The question is which of 10 point defects in crystals that contain yttrium has a substitution energy equal to 1.81 eV to within 0.20 eV. Candidates are calculated one after another with r2SCAN+rVV10, using the unnamed code.

Table: change in volume per atom of each candidate, taken from earlier calculations.

| candidate | crystal structure | defect | change in volume (%) |
|---|---|---|---|
| Y4HfN5 | I4/m | B-doped, cell of 30 atoms | 2.044 |
| YGa5Co | P4/mmm | Fe-doped, cell of 28 atoms | 0.180 |
| YB4 | P4/mbm | Zr-doped, cell of 40 atoms | −1.079 |
| YScGaN3 | P3m1 | Pb-doped, cell of 24 atoms | 3.182 |
| YCuO2 | R-3m | Co-doped, cell of 28 atoms | 0.123 |
| Y2O3 | C2/m | Sn-doped, cell of 30 atoms | 0.383 |
| LaYO3 | R32 | Ba-doped, cell of 30 atoms | 2.626 |
| YScInN3 | Imm2 | Sn-doped, cell of 54 atoms | −0.160 |
| YScSi2O7 | C2 | Ga-doped, cell of 33 atoms | 2.038 |
| Y2CN2O2 | P6_3/mmc | Si-doped, cell of 42 atoms | 1.787 |

Selection rule, valid for point defects in crystals that contain yttrium: a larger change in volume per atom mostly indicates a higher substitution energy, according to earlier results. The search begins with Fe-doped YGa5Co, which gives 0.71 eV. Below target. Selecting a larger change in volume per atom: Si-doped Y2CN2O2, change in volume per atom 1.787 %, result 1.84 eV. This is the crystal that was looked for. No further candidates are examined.